The task was to find the strain along [100] under uniaxial stress at which the minimum direct gap of ZrTiPb2O6 (P4mm) reached 2.02 eV, within 0.01 eV. This was answered with calculations using PBEsol in Quantum ESPRESSO. The available settings were -0.75, 0, +0.75 and +1.5 %, and no runs were made at other values.

Starting at 0 %, the calculation returned 2.05 eV.

This came out too high, but one run alone did not show the direction, so a second run followed at +0.75 %, giving 2.02 eV. With this result inside the tolerance, the search was complete after two runs.